The volume per atom of TiPt3 (Cu3Au type) depends on the biaxial strain in the (110) plane. Target: 14.959 Å³, tolerance 0.020 Å³. Each run is a PBEsol calculation in VASP 6.6.1. Results can be obtained only for -0.5, 0, +0.5 and +1 %.

The first run is at 0 %. It gives 14.810 Å³. It is known that stretching a crystal usually gives it more volume. The value is too low, so +1 % is the next setting. It gives 15.000 Å³.

The results at 0 % and +1 % bracket the target. We run at +0.5 %. Result: 14.903 Å³. No available setting hits the target. 14.959 Å³ lies between the results of the adjacent settings +0.5 % and +1 %, and both are outside the tolerance. The nearer one is +1 %, at 15.000 Å³. A linear estimate places the target at about +0.79 %.